Which pressure brings the volume per atom of CdHgS2 (P3m1) to 22.7 Å³, within 0.1 Å³, was established by successive LDA calculations with VASP. Calculations are available only at 0, 2, 4 and 6 GPa, so the search is confined to these settings.

A first run at 2 GPa produces 23.8 Å³.

It is known that pressure lowers the volume per atom. As the result so far was too high, the search continued with 6 GPa, yielding 22.7 Å³. This is close enough to the target of 22.7 Å³, and the search ended after two runs.